Among 11 crystals that contain selenium, one with a volume per atom of 27.840 Å³ is sought, within 0.300 Å³. The candidates are calculated one by one with vdW-DF-C09 in SIESTA 5.4.2.

The mean atomic masses of all candidates are known in advance. They are shown below.

| candidate | structure | mean atomic mass (u) |
|---|---|---|
| Cu3AsSe4 | I-42m | 72.68 |
| In2SeS | P-6m2 | 85.17 |
| InSb3Te5Se | Pm | 119.71 |
| CdSe | wurtzite | 95.69 |
| SnTeSe | P6_3mc | 108.43 |
| TaNbW2Se8 | P-6m2 | 106.11 |
| Zr2SeS3 | P3m1 | 59.60 |
| Zn2SeS | R3m | 60.45 |
| Pt2SeS3 | P3m1 | 94.22 |
| Ga2In2TeSe3 | Fmm2 | 91.70 |
| SiSe2 | CdI2 type | 62.01 |

Among crystals that contain selenium, a higher mean atomic mass usually goes with a larger volume per atom. The search uses this to pick the next candidate.

The search starts with Zr2SeS3. The result is 22.753 Å³. The result is below the target. The next candidate should have a higher mean atomic mass. That is In2SeS, at 85.17 u, which gives 27.772 Å³. The result is within the tolerance of the target. This crystal is the answer, found after two runs.